For GaN (wurtzite), the aim is a mean nearest-neighbour distance of 1.9029 Å, within 0.0030 Å, by adjusting the share of Ga replaced by Al. Each run is calculated with PBEsol in VASP. Calculations are available only at 0, 12.5, 50, 75 and 100 %.

A first calculation at 12.5 % gives 1.9274 Å. This is too high, and a single run does not show which way to go, so a second run is made at 75 %. It gives 1.8982 Å. The results at 12.5 % and 75 % bracket the target. A run at 50 %, between the two, gives 1.9047 Å. With this value inside the tolerance, no further runs are needed. By interpolation between the runs, the setting for exactly 1.9029 Å is about 56.9 %.